For Ag (fcc), which biaxial strain in the (001) plane gives a product of resistivity and mean free path of 8.425 ×10⁻¹⁶ Ω m², within 0.005 ×10⁻¹⁶ Ω m²? We answer this with calculations in the unnamed code, using r2SCAN. A run may be requested at -3, -2, -1 and 0 %, but not at any other setting.

We begin at 0 %, which gives 8.486 ×10⁻¹⁶ Ω m².
With the first setting already at the limit of the range and its result too high, every remaining candidate lies on one side. Next in line is −2 %, with a result of 8.425 ×10⁻¹⁶ Ω m².
This is within the tolerance of the target, and the search is complete.